Which share of Zn replaced by Mg brings the density of Zn4CoO5 (Immm) to 4.0 g/cm³, give or take 0.1 g/cm³? The calculations below, done with MACE-MPA-0 in MACE 0.3.16, settle it. As for the grid, it covers 0, 25, 50, 75 and 100 % and nothing in between, since no other settings could be run.

A first run at 25 % yields 5.9 g/cm³. To see which way to go from a value that is too high, a second run at 0 % is needed. It gives 6.5 g/cm³. On the other side, at 50 %, the result is 5.3 g/cm³.

Still short of the target after a step the right way, so the run goes on to 75 %. It gives 4.7 g/cm³. Since the change was in the right direction but too small, 100 % comes next, with 4.0 g/cm³. With that, the target is met within tolerance and no further runs are needed.